## Search for the biaxial strain in the (0001) plane that yields a target volume per atom in MoSeS (P6_3mc)

For MoSeS (P6_3mc), the biaxial strain in the (0001) plane yielding a volume per atom of 19.560 Å³ to within 0.030 Å³ is sought. PET-MAD-S 1.6+D3(BJ) calculations with UPET are used for this purpose. Calculations were restricted to 0, +0.75, +1.5 and +2.25 %.

An initial run at 0 % yields 19.129 Å³. The current value was too low. Given that stretching a crystal usually gives it more volume, a run at +1.5 % was carried out, and 19.555 Å³ was found. The target of 19.560 Å³ is thus met within the tolerance, and no further runs were required.